**Screening crystals of three elements by their mean nearest-neighbour distance**

We have 10 crystals of three elements. We want one with a mean nearest-neighbour distance of 1.823 Å, give or take 0.040 Å. Each candidate is calculated separately with PBEsol in VASP.

We already know the mean atomic mass of each candidate. They are shown in the table below.

\begin{tabular}{lr}
\hline
candidate & mean atomic mass (u) \\
\hline
In4SbP3 (I-42m) & 84.25 \\
B3P2N (P3m1) & 18.06 \\
Ni2BC (Pmma) & 35.05 \\
SrPtRu (Imma) & 127.92 \\
PtMoS4 (Imma) & 69.88 \\
Ti4MoN3 (P6\_3/mmc) & 41.18 \\
VPO5 (C2/c) & 23.13 \\
ZrHf3O8 (P2\_1) & 62.89 \\
Y3As2P (Immm) & 74.59 \\
HfRhSi (P-62m) & 103.16 \\
\hline
\end{tabular}

For crystals of three elements, a higher mean atomic mass mostly goes with a larger mean nearest-neighbour distance. Earlier results show this. It helps us pick the next candidate.

Our first choice is ZrHf3O8. For it we obtain 2.085 Å. This result is too high. So we pick a crystal with a lower mean atomic mass. We choose Ti4MoN3, whose mean atomic mass is 41.18 u. It gives 2.169 Å. This step did not help. The result for Ti4MoN3 went the wrong way. The mean atomic mass is only a rough guide. So we keep searching. Since the result exceeds the target, the next candidate has a lower mean atomic mass. This is B3P2N (18.06 u), which gives 1.768 Å. A linear estimate from the last two results places the target near a mean atomic mass of 21.23 u. The closest remaining candidate is VPO5, at 23.13 u, giving 1.611 Å. The result for VPO5 is a surprise. It lies further from the target, although the mean atomic mass suggested otherwise. The mean atomic mass is not the only factor. The search continues. Since the result is too low, the next candidate has a higher mean atomic mass. This is Ni2BC, at 35.05 u, and it gives 1.832 Å. So this crystal matches the target of 1.823 Å. We can stop the search now.